The question for this part of the work was at what pressure the lattice parameter c of YNbO4 (I-4m2) comes to 10.53 Å, within 0.02 Å. We answered it with PBEsol calculations in VASP. The calculations could only be carried out at 0, 4, 8 and 12 GPa, so the answer has to be read from these settings.

The first run, at 8 GPa, gave 10.66 Å. The value obtained so far was too high, and since pressure usually shortens the lattice parameters, the search moved to 12 GPa, which gave 10.53 Å. This lies within the tolerance, so the search ended here after two runs.